Aim: to find the biaxial strain in the (001) plane at which the strain normal to the plane of Al3GaO6 (Cm) reaches -0.707 %, within 0.080 %. Method: PET-MAD-S 1.6 calculations in UPET. No setting other than -1.5, -0.75, +0.75 and +1.5 % can be used in the runs.

The first run is made at -1.5 % and gives 0.796 %. The current result is too high. It is known that a crystal that is stretched in a plane usually gets thinner across it, so the search moves to -0.75 %, where the value is 0.384 %. The last two runs, joined by a straight line, place the target at about +1.24 %. At +1.5 %, the nearest setting available, the result is -0.721 %. That lies within the tolerance, and no further runs are needed.

The table below records every run in the sequence in which it was made.

```
strain (%)  normal strain (%)
-1.5                    0.796
-0.75                   0.384
1.5                    -0.721
```